Pressure required for a given mean nearest-neighbour distance of NaLaZr2O6 (P4/mmm)

Calculations with LDA in VASP 6.6.1 are used to find the pressure that gives NaLaZr2O6 (P4/mmm) a mean nearest-neighbour distance of 2.169 Å, with a tolerance of 0.001 Å. Runs are available at 0, 2, 4 and 6 GPa and at no intermediate or further settings.

The first run, at 0 GPa, gives 2.193 Å. The result so far is too high. Since pressure usually brings the atoms closer together, the next run used 2 GPa, which gave 2.185 Å. From the last two runs, a linear estimate gives roughly 6.0 GPa. The next run is therefore at 6 GPa, the nearest possible setting, and gives 2.170 Å. This meets the target within the tolerance. The search stops here, with three runs made in total.